The target is a minimum direct gap of 4.15 eV, with a tolerance of 0.10 eV. There are 11 single layers to choose from. We calculate them one at a time, with r2SCAN+D3(BJ)-ATM in the unnamed plane-wave code. Here is a table of the mean nearest-neighbour distance for all candidates. The values come from earlier calculations.

```
candidate,mean nearest-neighbour distance (Å)
W2SeS3,2.4236
MoPBr,2.5093
ScSbTe2Se,2.8476
ZrHf2Se6,2.6733
GeSbTe3,2.6532
AlN,1.7912
NaNbCl6,2.4120
CaCdBr4,2.8138
MoSeS,2.4400
CaBiS2F,2.4949
Li3AlGa2S6,2.3190
```

The mean nearest-neighbour distance is a good guide here. For single layers, earlier results show that a larger mean nearest-neighbour distance mostly means a smaller minimum direct gap. We choose candidates with this in mind.

Let us begin with MoSeS. Its minimum direct gap is 1.68 eV. This falls short of the target. Next we look for a smaller mean nearest-neighbour distance. We take AlN, whose mean nearest-neighbour distance is 1.7912 Å. It yields 4.16 eV. The target is reached with AlN. Its calculated value is 4.16 eV. We used two runs in total.